For AlCo (R-3m), we look for the thickness of a film with (10-10) faces that brings the net spin moment per atom to 0.426 μB, allowing a tolerance of 0.005 μB. Each run is a calculation with PBEsol in GPAW 26.7.0. It is worth stating the constraint explicitly: the only settings available for runs are 3.9, 4.6, 5.4 and 6.2 Å.

A first run at 4.6 Å yields 0.405 μB. We are too low, but one run does not show which direction raises the value. A second run at 5.4 Å gives 0.402 μB. The last step went the wrong way, so we try 3.9 Å, on the other side. This gives 0.428 μB. The result is close enough to the target of 0.426 μB, and no further runs are needed.